For GaN (wurtzite), the share of N replaced by As that gives a volume per atom of 12.77 Å³, within 0.50 Å³, is sought here with PBEsol in VASP 6.6.1. The accessible settings are limited to 0, 12.5, 50, 87.5 and 100 %, and no intermediate values can be run.

A first run at 0 % yields 11.36 Å³. Because the opening run used the extreme setting and fell short of the target, the remaining options all lie on one side of it. Next in line is 50 %, with a result of 16.31 Å³. Using a straight line through the last two runs, the estimate is about 14 %. The nearest setting, 12.5 %, yields 12.50 Å³. Here the result falls within the tolerance, which concludes the search.

The table below gives every run from this study in the order it was carried out.

\begin{tabular}{lr}
\hline
share replaced (\%) & volume per atom (Å³) \\
\hline
0 & 11.36 \\
50 & 16.31 \\
12.5 & 12.50 \\
\hline
\end{tabular}